At what biaxial strain in the (001) plane does the bulk modulus of GeO2 (rutile) reach 238.33 GPa, within 1.00 GPa? We answer this with PBEsol calculations in Quantum ESPRESSO. The settings open to us are limited to -0.5, 0, +0.5 and +1 %.

Starting at 0 %, we obtain 229.19 GPa. The value is below the target. With only one point the direction is unclear, so a second run at +0.5 % was made, giving 219.38 GPa.

Drawing a straight line through the last two results suggests about −0.47 %. The nearest setting we can use is −0.5 %, giving 239.00 GPa. This meets the target: −0.5 % gives 239.00 GPa, after three runs in all.